This problem asks for the biaxial strain in the (001) plane that brings the mean nearest-neighbour distance of Si3Ge3N8 (C2) to 1.7509 Å, within 0.0020 Å. Each run is a MACE-MPA-0 calculation in MACE. Runs are possible at -3, -1.5, 0, +1.5 and +3 %, and at no intermediate or other setting.

The initial calculation at 0 % yields 1.7757 Å.
The result so far is too high, and since stretching a crystal usually moves its atoms apart, the setting -1.5 % is the appropriate next step. It gives 1.7637 Å.
A straight line through the last two runs reaches the target at about -3.1 %. The nearest available setting is -3 %, which gives 1.7520 Å.
The result agrees with the target of 1.7509 Å within the tolerance, so the search is complete after three runs.